Density of ScAlO3 (R3c) as a function of pressure

Sought: the pressure that gives ScAlO3 (R3c) a density of 4.061 g/cm³, within 0.007 g/cm³. All runs were made with rigid-ion Morse in LAMMPS. No settings other than 0, 2.5, 5 and 7.5 GPa were considered in the calculations.

The search is started at 0 GPa, where 3.967 g/cm³ is obtained. The next run used 2.5 GPa, which gave 4.013 g/cm³. This setting was chosen on the side indicated by physics, since pressure raises the density and the preceding value was too low. The target is estimated at about 5.1 GPa by a straight line through the two latest runs. The nearest setting that can be used is 5 GPa, and it gives 4.058 g/cm³. The target 4.061 g/cm³ is thereby reached within the tolerance, and no further runs were made.

A complete record of the runs, arranged in the order in which they were made, is given in the table below.

<table>
<tr><th>pressure (GPa)</th><th>density (g/cm³)</th></tr>
<tr><td>0</td><td>3.967</td></tr>
<tr><td>2.5</td><td>4.013</td></tr>
<tr><td>5</td><td>4.058</td></tr>
</table>